Using BLYP in VASP, we look for the shear strain between [11-20] and [1-100] at which Fe3RuC4 (R3) has a band gap of 0.222 eV, give or take 0.004 eV. The crystal structures were relaxed beforehand with PBEsol, a different method from the one used for these values. The workflow can run calculations only at 0, +1.12, +2.25 and +3.38 %.

At 0 %, the first calculation gives 0.232 eV. The first run used the setting at one end of the available range, and its result was too high. That leaves only the settings on one side, so the workflow moves on to +2.25 %, which gives 0.204 eV. A linear estimate based on the last two runs points to about +0.8 %. At +1.12 %, the closest setting available, we obtain 0.222 eV. With that, the target is reached within the tolerance and the workflow stops.